The aim is to find which of 9 crystals of two elements has a minimum direct gap of 3.57 eV, to within 0.10 eV. The minimum direct gap is calculated for one candidate at a time with HSE06+D3(BJ) in VASP. All structures used here had previously been relaxed with PBEsol. The candidates are listed below with their mean atomic mass, which is already known.

| candidate | structure | mean atomic mass (u) |
|---|---|---|
| In2O3 | P3_121 | 55.53 |
| AlAs | zinc blende | 50.95 |
| BP | wurtzite | 20.89 |
| CdS | wurtzite | 72.23 |
| MgSe | rock salt | 51.64 |
| CuP2 | P2_1/c | 41.83 |
| AlH3 | Pnnm | 7.50 |
| AlSb | wurtzite | 74.37 |
| SiC | zinc blende | 20.05 |

For crystals of two elements, previous results suggest that the minimum direct gap is mostly smaller when the mean atomic mass is higher, and the candidates are chosen with this in mind. The first candidate is SiC, with a minimum direct gap of 5.75 eV. The result exceeds the target, so a crystal with a higher mean atomic mass is needed. In2O3, with 55.53 u, gives 1.81 eV. On a linear estimate, the target corresponds to a mean atomic mass near 39.68 u. Among the remaining crystals CuP2 is closest, at 41.83 u, and its result is 1.54 eV. Contrary to the rule of thumb, CuP2 takes the value further from the target. Evidently the mean atomic mass is not the only factor. As the result is too low, the search moves to a lower mean atomic mass, choosing BP (20.89 u). This gives 3.64 eV. This crystal is therefore the one that was looked for, and no further candidates need checking.